Which of 10 crystals of space group C2 has an effective electron mass of 0.303 mₑ, within 0.030 mₑ? The effective electron mass is calculated with GLLB-SC in GPAW for one candidate at a time. Relaxation of the crystal structures had been done with r2SCAN before the present calculations.

From earlier calculations, the band gaps of the candidates are as follows.

```
candidate	band gap (eV)
ZnCdHgS3	1.640
Si5SnC6	2.553
Cd4Bi6ICl	0.560
B3AsO6	7.305
Sn4TeSeS6	2.879
GeC3O8	7.104
Sn2TeS3	2.808
Hf3Ge3N8	3.533
Si8GeSn3	0.648
K2Hg3Ge2S8	2.709
```

For crystals of space group C2, previous results indicate that the effective electron mass is mostly larger where the band gap is larger. The search uses this to select candidates.

The calculation for the first candidate, ZnCdHgS3, yields 0.224 mₑ.

To raise the value, a crystal with a larger band gap is needed. Si5SnC6, with 2.553 eV, gives 0.308 mₑ.

This crystal meets the target, and the search ends after two runs.